Memo: biaxial strain in the (111) plane needed to reach a target minimum direct gap for SrTe (rock salt)

The task is to locate the biaxial strain in the (111) plane at which SrTe (rock salt) reaches a minimum direct gap of 2.400 eV, with a tolerance of 0.010 eV. Calculations were done with PBE in FLEUR MaX-R8.1. Structures used here had been relaxed beforehand with PBEsol. Runs are available only at -3.6, -2.4, -1.2 and 0 %.

Starting at -1.2 % yields 2.327 eV. A second point is needed to find the direction, as the value is too low. At -3.6 % it is 2.147 eV. The next setting comes from a straight line through the last two runs, which hits the target at roughly -0.2 %. Nearest available is 0 %, with 2.407 eV. That is within tolerance of the target, so the search stops here.